Which of 8 crystals of space group Cmmm has a band gap of 0.859 eV, within 0.090 eV? To answer this, we run PBEsol calculations in GPAW with local orbitals, one candidate at a time. For the geometry, we rely on a prior relaxation with PBE. Before the search, we collect the known mean atomic mass of every candidate in a table.

```
candidate  mean atomic mass (u)
MoSnO4                    46.44
GaAuTe2                  130.47
NaLiTa2O6                 48.78
MgZnF4                    27.61
ScTaO4                    48.32
SiGeSn2O8                 38.84
NaLiNb2O6                 31.17
NaLiBi2O6                 54.39
```

Earlier results for crystals of space group Cmmm show that those with a higher mean atomic mass mostly have a smaller band gap. I use this to guide the choice.

The search opens with MoSnO4, which gives 0.000 eV. With the result below the target, we turn to a lower mean atomic mass. The candidate MgZnF4 has a mean atomic mass of 27.61 u and gives 4.602 eV. A linear estimate from the last two results points to a mean atomic mass of about 42.93 u. SiGeSn2O8 comes closest among those left, with 38.84 u, and gives 0.800 eV. That is close enough to 0.859 eV, and the search ends with this crystal.